The task was to set the shear strain between [1-100] and [0001] so that ZnS (wurtzite) had a minimum direct gap of 2.731 eV, within 0.010 eV. Calculations with r2SCAN in the unnamed plane-wave code answered it. The answer had to come from runs at 0, +2.25, +4.5 and +6.75 %. Those were the only settings allowed.

At +2.25 %, the first run gave 2.754 eV.

This was too high. With one run only, the direction was unknown. A run at +6.75 % gave 2.649 eV.

The target lay between the results at +2.25 % and +6.75 %. So we tried +4.5 %, between them. It gave 2.706 eV.

We stopped here. The neighbours +2.25 % and +4.5 % gave results on either side of the target of 2.731 eV, but both fell outside the tolerance. The closer was +2.25 %, at 2.754 eV. Interpolating linearly between them gave roughly +3.3 %.